### Which of the crystals of space group P2_1/m reaches a target minimum direct gap

Which of 10 crystals of space group P2_1/m has a minimum direct gap of 1.75 eV, within 0.10 eV? The minimum direct gap is calculated for one candidate at a time, with PBE+D3(BJ) in the unnamed code. For each candidate, the mean nearest-neighbour distance is already available from earlier calculations.

```
candidate  mean nearest-neighbour distance (Å)
V2O5                                      1.70
Nb2O5                                     1.84
BiSbS3                                    2.67
Ta2O5                                     1.86
BiSbTe2Se                                 2.90
Ga3InSe4                                  2.49
TiS3                                      2.25
ZnSn2O3                                   2.08
ZnSnO2                                    2.05
CdSnO2                                    2.13
```

Within crystals of space group P2_1/m, those with a larger mean nearest-neighbour distance have mostly shown a smaller minimum direct gap in earlier results, and this guides the search.

First in line is ZnSn2O3, with a calculated value of 0.87 eV. Since the value is too low, we turn to V2O5, with a smaller mean nearest-neighbour distance of 1.70 Å. The result is 1.78 eV. With this result, the search has found its crystal after two runs.